At which biaxial strain in the (001) plane does the minimum direct gap of Ga2InAs2P (Imm2) reach 1.124 eV, within 0.008 eV? This is determined here through HSE06@PBE calculations in GPAW. All calculations start from geometries previously relaxed with PBEsol. Calculations are available only at the following settings: -3, -2, -1 and 0 %.

The first run, at 0 %, gives 1.064 eV. An extreme setting was used for the first run, and the resulting value fell short of the target. The remaining settings all lie on one side of it. Of these, -1 % came next and gave 1.107 eV. Moving further in the same direction, the next run is made at -2 %, with the result 1.145 eV. No available setting meets the tolerance. The target of 1.124 eV lies between the results for -2 % and -1 %, which are neighbouring settings, yet neither result is close enough. The nearest is -1 %, with 1.107 eV. Linear interpolation between the two results reaches the target at about -1.4 %.